Matching a required Young's modulus within crystals of space group R3

There are 8 crystals of space group R3 to choose from, and the goal is a Young's modulus of 103.1 GPa within 2.0 GPa. Candidates are calculated in turn with PBEsol in the unnamed code.

For each candidate, the formation energy from earlier calculations is as follows.

\begin{tabular}{lr}
\hline
candidate & formation energy (eV/atom) \\
\hline
In6BSb7 & 0.0412 \\
Cd2BiSbO6 & -1.2741 \\
AlIn6Sb7 & -0.0766 \\
CdSbO3 & -1.2443 \\
GaIn6As7 & -0.2083 \\
GaIn6P7 & -0.2326 \\
CdBiO3 & -1.0619 \\
GaIn6Sb7 & -0.0782 \\
\hline
\end{tabular}

Among crystals of space group R3, a higher formation energy has mostly gone with a lower Young's modulus in earlier results, so the next candidate is chosen accordingly.

Starting with GaIn6P7, the calculated Young's modulus is 88.8 GPa. Too low. The next candidate is CdBiO3, whose formation energy is lower at -1.0619 eV/atom, and it gives 95.8 GPa. The result is below the target, so I moved to a crystal with a lower formation energy, namely Cd2BiSbO6 at -1.2741 eV/atom. It gives 104.4 GPa. The value is acceptably close to 103.1 GPa, which makes this crystal the answer.